We now ask at which share of As replaced by Sb the volume per atom of GaAs (zinc blende) reaches 28.5 Å³, to within 0.3 Å³, and we answer this with calculations using PBEsol in the unnamed code. Here the choice is limited: a run can be performed at 0, 25, 50, 75 and 100 %, and at no other setting.

At 50 %, the first calculation gives a value of 25.5 Å³.

That lies below the target. With only one run we do not yet know which way to move, so we add a run at 25 %, which yields 24.1 Å³.

Having gone the wrong way with the last step, we now run at 75 %, on the other side, and obtain 27.0 Å³.

Going on in the same direction, to 100 %, because the last step did not go far enough, we obtain 28.5 Å³.

The result therefore lies close enough to the target of 28.5 Å³, and we stop after four runs.